Among 12 crystals that contain tellurium, we want one whose volume per atom comes to 26.134 Å³, within 0.300 Å³. The calculations use PBE+D3(BJ) in VASP, one candidate at a time. Here is the mean atomic mass of each candidate, which is already known:

```
candidate      structure  mean atomic mass (u)
W2Mo2Te5S3            Pm                   108
HfSnTe4            P-3m1                   135
GeSnBiSb3Te8          Cm                   128
Ga3In9TeSe9S2       P31m                    89
NbMoTe2Se2         P-6m2                   100
AlIn7Te2Se3S3       P3m1                    89
InBi2SbTe3Se3         Cm                   127
Bi2Sb6Te6Se5S         Pm                   117
TeSe              P3_221                   103
Sb4Te3S3             R3m                    97
In6TeSe3S2            Cm                    93
Ga6In2TeSe7         P3m1                    83
```

Earlier results for crystals that contain tellurium show that those with a higher mean atomic mass mostly have a larger volume per atom. We use this to guide our choice.

First we calculate Sb4Te3S3 and get a volume per atom of 27.202 Å³. We are above the target, which points to a lower mean atomic mass. The next candidate is Ga3In9TeSe9S2, with a mean atomic mass of 89 u, and it gives 28.063 Å³. This time the rule of thumb did not work: the result for Ga3In9TeSe9S2 moved away from the target. Other things besides the mean atomic mass matter, and the search goes on. We are above the target, which points to a lower mean atomic mass. The next candidate is Ga6In2TeSe7, with a mean atomic mass of 83 u, and it gives 26.315 Å³. That is the crystal we wanted. The search ends here.